# Which of the sheets that contain lead has the wanted ionisation energy

Which of 13 sheets that contain lead has an ionisation energy of 7.284 eV, within 0.100 eV? The ionisation energy is calculated for one candidate at a time, with HSE06@PBE in GPAW. The crystal structures were relaxed beforehand with a different method, rev-vdW-DF2. The table below gives the band gap for each candidate. The values come from earlier calculations.

| candidate | form | band gap (eV) |
|---|---|---|
| PbSeO3 | 2 layers | 4.406 |
| PbCl2 | parallel, Cl over Pb | 3.993 |
| PbC2O4 | single layer | 4.596 |
| SnPbBr4 | single layer | 3.060 |
| PbI2 | 4 layers | 2.931 |
| SnPb2O3 | 2 layers | 2.019 |
| PbBrF | 2 layers | 3.704 |
| GePbO2 | single layer | 3.273 |
| CdPbBr4 | 2 layers | 3.648 |
| PbSe | 4 layers | 1.355 |
| SnPbO2 | single layer | 3.404 |
| GePbS3 | 2 layers | 2.714 |
| Sn2PbO3 | 2 layers | 2.116 |

Earlier results for sheets that contain lead help here. In these, the ionisation energy is mostly higher when the band gap is larger.

PbCl2 is calculated first. Its ionisation energy is 7.987 eV. The value is too high. A smaller band gap should help, so we try SnPbO2 (3.404 eV). It gives 5.333 eV. From the last two results, a straight line points to a band gap near 3.837 eV. PbBrF is nearest among the rest, at 3.704 eV. It gives 7.760 eV. Draw a straight line through the last two results. It meets the target at a band gap of about 3.645 eV. So we try CdPbBr4, whose band gap is 3.648 eV. It gives 7.319 eV. This crystal fits. The search stops here.